**Selecting from crystals that contain magnesium by minimum direct gap**

Using SIESTA with PBEsol, we go through 12 crystals that contain magnesium, one at a time, to find a minimum direct gap of 2.780 eV within 0.100 eV. All calculations start from structures relaxed earlier with PBE. Here are the candidates together with their known mean atomic mass.

| candidate | mean atomic mass (u) |
|---|---|
| K2MgPbO4 (F-43m) | 47 |
| BaCaMg2O4 (P4/mmm) | 36 |
| MgZnCd2O4 (P3m1) | 47 |
| BaSrMg4Bi4 (P-3m1) | 116 |
| K2MgSiO4 (F-43m) | 24 |
| MgSiO3 (Pnma) | 20 |
| K2MgSnO4 (F-43m) | 36 |
| SrMg2N2 (P-3m1) | 33 |
| Mg2ZnO3 (Immm) | 27 |
| Mg5ZnSe5S (Pm) | 51 |
| K2MgGeO4 (F-43m) | 30 |
| MgZnO2 (Cmmm) | 30 |

We let earlier results for crystals that contain magnesium guide the choice. In those, the ones with a higher mean atomic mass mostly have a smaller minimum direct gap.

For MgZnCd2O4, the first candidate, we obtain 0.327 eV. We need to go up, so we try a lower mean atomic mass: MgSiO3 at 20 u, which gives 5.446 eV. Drawing a straight line through the two latest results suggests a mean atomic mass of about 34 u. The closest remaining candidate is SrMg2N2 (33 u), which gives 1.615 eV. With the result below the target, the next choice is K2MgSiO4, which has a lower mean atomic mass of 24 u. Its result is 2.763 eV. That meets the target of 2.780 eV, and this crystal is the one we were after.